Tuning the lattice parameter c of ZrAl2PbO6 (I-42m) by pressure

For ZrAl2PbO6 (I-42m), we look for the pressure that brings the lattice parameter c to 7.565 Å, allowing a tolerance of 0.006 Å. Each run is a calculation with r2SCAN in VASP. We should keep in mind that runs can only be made at the following settings: 0, 5, 10, 15 and 20 GPa.

A first run at 20 GPa yields 7.442 Å.

The value so far is too low. Since pressure usually shortens the lattice parameters, the next setting should lie on the side this indicates, and so we take 15 GPa, which gives 7.473 Å.

A linear estimate from the last two runs puts the target at roughly 0.2 GPa. The nearest setting is 0 GPa, which gives 7.568 Å.

With this the target of 7.565 Å is reached within the tolerance, and the search ends after three runs.